Question: at what biaxial strain in the (001) plane does the density of SrCaSi (Pnma) reach 2.955 g/cm³, within 0.007 g/cm³? I answered this with PBEsol calculations in VASP. There are no runs outside -1, 0, +1 and +2 %, so intermediate settings cannot be checked.

First run, at +2 %: 2.875 g/cm³. The value so far is too low. Since stretching a crystal usually lowers its density, the next setting to try is 0 %, which gives 2.941 g/cm³.

Not far enough yet, so further along at -1 %. Result: 2.977 g/cm³. The search ends without a setting inside the tolerance. 2.955 g/cm³ lies between the results of the neighbouring settings -1 % and 0 %. Of the two, 0 % is closer, with 2.941 g/cm³. Drawing a straight line between both results gives about -0.4 % at the target.